In this example we want to find the thickness of a film with (11-20) faces at which the band gap of Al2AsP (R3m) comes to 0.92 eV, within 0.02 eV. We answer this with calculations using PBE in SIESTA 5.4.2. Only 6, 9.9, 13.9 and 17.9 Å are available as settings for the runs, and any answer must be chosen from among them.

Our first calculation, at 9.9 Å, yields 0.88 eV.

That lies below the target, and one run alone cannot tell us the direction. A second run at 13.9 Å gives 0.93 eV.

This is close enough to 0.92 eV to count as a match, so no further runs are needed. In total we made two runs.